## Determination of the biaxial strain in the (001) plane at which CuSn3O4 (P4mm) attains a target mean nearest-neighbour distance

For CuSn3O4 (P4mm), the biaxial strain in the (001) plane giving a mean nearest-neighbour distance of 2.1547 Å, with a tolerance of 0.0020 Å, was searched for. The calculations were carried out at the PBE+D3(BJ) level using VASP. Calculations can be performed only at the following settings: -1.6, -0.8, 0, +0.8 and +1.6 %.

The starting point was -0.8 %, for which 2.1266 Å was found.
So far the result is too low. It is known that stretching a crystal usually moves its atoms apart. Accordingly, +0.8 % is chosen as the next setting, and 2.1443 Å is obtained.
Drawing a straight line through the last two points yields about +1.74 % for the target. The next run was therefore performed at +1.6 %, giving 2.1535 Å.
This lies within the tolerance, and the search is ended.